This section identifies which of 12 crystals of space group R3m that contain phosphorus has a Young's modulus of 88.66 GPa, within 2.00 GPa. We calculated candidates one by one with PET-MAD-S 1.6+D3(BJ) in UPET 0.3.1.

The table below lists the mean nearest-neighbour distance of each candidate from earlier calculations.

| candidate | mean nearest-neighbour distance (Å) |
|---|---|
| Al4GaAsP4 | 2.3643 |
| In8As5P3 | 2.5826 |
| Al3GaAs3P | 2.4130 |
| AlGa4P5 | 2.3485 |
| Al2AsP | 2.3845 |
| Ga5SbAs2P2 | 2.4076 |
| AgBiPCl | 2.7291 |
| Ga3In2As4P | 2.4502 |
| Al2SbP | 2.4459 |
| In7Sb4P3 | 2.6492 |
| In5Sb3P2 | 2.6631 |
| AlGa3In3P7 | 2.3882 |

Among crystals of space group R3m that contain phosphorus, a larger mean nearest-neighbour distance mostly goes with a lower Young's modulus, according to earlier results. This trend guided the search.

We began with In8As5P3, which gives 67.83 GPa. The value is too low. The next candidate, Ga3In2As4P, has a smaller mean nearest-neighbour distance of 2.4502 Å and gives 87.61 GPa. Its value matches 88.66 GPa within the tolerance, so this crystal is the one we looked for.